At what strain along [100] under uniaxial stress does NbAs (I4_1md) have a density of 8.06 g/cm³, within 0.01 g/cm³? This is determined by calculation, using PBEsol in GPAW. Runs are limited to -1.5, 0, +1.5 and +3 %, and no intermediate settings are available.

We began at 0 %, which gives 8.14 g/cm³.

The result stands too high, and stretching a crystal usually lowers its density. On that basis +1.5 % is chosen next and gives 8.10 g/cm³.

A straight line through the last two runs reaches the target at about +3.0 %. The nearest available setting is +3 %, which gives 8.06 g/cm³.

The value falls within tolerance, which concludes the search after three runs.